Ionisation energy among films that contain gallium

The task is to identify which of 9 films that contain gallium has an ionisation energy within 0.020 eV of 5.712 eV, calculating the ionisation energy with PBEsol+D3 in GPAW for one candidate at a time. All calculations used structures relaxed beforehand with r2SCAN.

Values of band gap from earlier calculations are available for all candidates and are shown in the following table.

```
candidate	crystal structure	film	band gap (eV)
GaAgSe2(110)	I-42d	6.3 Å	1.550
GaInS3(11-20)	R3c	9.5 Å	1.026
GaAgO2(11-20)	R-3m	9.0 Å	0.686
GaAlN2(010)	Cm	7.9 Å	2.225
Ga5As3P2(100)	Imm2	5.9 Å	0.321
GaInP2(11-20)	P3m1	6.0 Å	1.096
AlGa4Sb5(100)	Imm2	4.3 Å	1.048
Al2GaAs3(11-20)	P3m1	6.0 Å	0.340
AlGa4As4P(100)	Imm2	6.0 Å	0.337
```

For films that contain gallium, earlier results indicate that the ionisation energy is mostly higher where the band gap is larger. The choice of candidates follows this trend. For Al2GaAs3(11-20), the first candidate, the ionisation energy comes out at 5.230 eV. To bring the value up, GaInP2(11-20) is chosen for its larger band gap of 1.096 eV. It yields 5.565 eV. Joining the last two results by a straight line gives a band gap of roughly 1.428 eV. Among those left, GaAgSe2(110) is nearest at 1.550 eV. It yields 5.718 eV. The search therefore ends: this is the crystal sought.